We want the biaxial strain in the (100) plane at which the volume per atom of ZrSi2O6 (C222) reaches 16.653 Å³, within 0.040 Å³, and we find it with PBEsol calculations in VASP. Here the calculations cover -4.5, -3, -1.5 and 0 % and no other settings.

At 0 %, our first calculation gives 17.186 Å³. Right now we are too high. Here the physics helps: stretching a crystal usually gives it more volume. That points us to -3 %, which gives 16.646 Å³. So -3 % is our answer, with 16.646 Å³. It takes two runs to get there.